Biaxial strain in the (001) plane as a means to set the volume per atom of SrCaTi2O6 (Amm2)

This search seeks the biaxial strain in the (001) plane at which the volume per atom of SrCaTi2O6 (Amm2) equals 11.53 Å³ within 0.02 Å³, computed with r2SCAN+D3(BJ)-ATM in the unnamed code. Calculations are available only at -3, -2, -1 and 0 %.

A first calculation at -3 % yields 11.25 Å³. The value is too low. Since stretching a crystal usually gives it more volume, the next setting is -2 %, which gives 11.39 Å³. A linear estimate from the last two runs points to about -1.0 %. We run the nearest setting, -1 %, and obtain 11.53 Å³. This meets the target of 11.53 Å³ within tolerance, ending the search after three runs.